The question is which of 15 crystals of two elements has a Drude plasma energy of 3.4 eV, within 0.2 eV. We calculate the Drude plasma energy one candidate at a time with PBE in SIESTA. We already have the Fermi velocity of every candidate from earlier calculations. The table sums it up.

| candidate | mean Fermi velocity (×10⁵ m/s) |
|---|---|
| BaAu2 (P6/mmm) | 7.4 |
| YAu (CsCl type) | 6.2 |
| CuIr (P4/mmm) | 3.4 |
| LiTi2 (I4/mmm) | 2.9 |
| LiPt (WC type) | 8.8 |
| CaLa (P4/mmm) | 3.2 |
| AuPt (R-3m) | 6.4 |
| CaCd (CsCl type) | 7.1 |
| NiN (zinc blende) | 4.7 |
| TiH2 (fluorite) | 1.9 |
| MoP (WC type) | 6.1 |
| LiAg (I4_1/amd) | 8.9 |
| MgPd (CsCl type) | 8.3 |
| Y2C (R-3m) | 2.2 |
| NiCu (WC type) | 3.3 |

Within crystals of two elements, the Drude plasma energy is mostly higher when the Fermi velocity is higher, based on earlier results. We lean on that here.

For the first candidate, MoP, the Drude plasma energy is 5.4 eV.

The result is above target, so a lower Fermi velocity is called for. NiCu has 3.3 ×10⁵ m/s and comes out at 5.3 eV.

That is too high, so we move to a crystal with a lower Fermi velocity: TiH2, at 1.9 ×10⁵ m/s. It gives 2.9 eV.

From the last two runs, a linear estimate suggests a Fermi velocity near 2.2 ×10⁵ m/s. Y2C is closest among the rest at 2.2 ×10⁵ m/s, and it comes out at 2.5 eV.

The result for Y2C moved away from the target, against the rule of thumb, so Fermi velocity is clearly not the whole story. We carry on. Since the value is too low, we try CaLa, which has a higher Fermi velocity of 3.2 ×10⁵ m/s. Result: 3.7 eV.

Linear estimate from the last two results: a Fermi velocity of about 3.0 ×10⁵ m/s. Among the candidates left, LiTi2 is closest (2.9 ×10⁵ m/s) and gives 3.5 eV.

This crystal fits the requirement, which wraps up the search after six runs.